The question addressed here is which of 13 crystals of space group Amm2 that contain tin has a density of states near the Fermi level of 0.41 states/eV per atom, within 0.01 states/eV per atom. The density of states near the Fermi level is calculated for one candidate at a time with PBE in GPAW.

For each candidate the mean nearest-neighbour distance is known from prior calculations, as set out below.

| candidate | mean nearest-neighbour distance (Å) |
|---|---|
| Zr3Ta3Sn4 | 2.85 |
| MgMnSn2H6 | 1.70 |
| Zn3AlPt3Sn | 2.62 |
| LiSn2C4 | 1.80 |
| Au4SnPbP4 | 2.42 |
| MgCuSn2H6 | 1.61 |
| SrTaSi2Sn2 | 2.79 |
| Pd4Si3Sn2 | 2.49 |
| Co2Cu3AgSn2 | 2.63 |
| Cu2AuSn | 2.72 |
| Cu3AgAu2Sn2 | 2.80 |
| Cu5AgSn2 | 2.69 |
| MgFeSn2H6 | 1.69 |

Among crystals of space group Amm2 that contain tin, previous calculations indicate that a larger mean nearest-neighbour distance generally accompanies a higher density of states near the Fermi level. The search is directed accordingly. The initial candidate, Cu2AuSn, gives a value of 0.29 states/eV per atom. Because this value is below the target, the next calculation concerns Zr3Ta3Sn4, whose mean nearest-neighbour distance is larger, at 2.85 Å. It returns 0.41 states/eV per atom. This crystal is therefore the one sought, and the search concludes.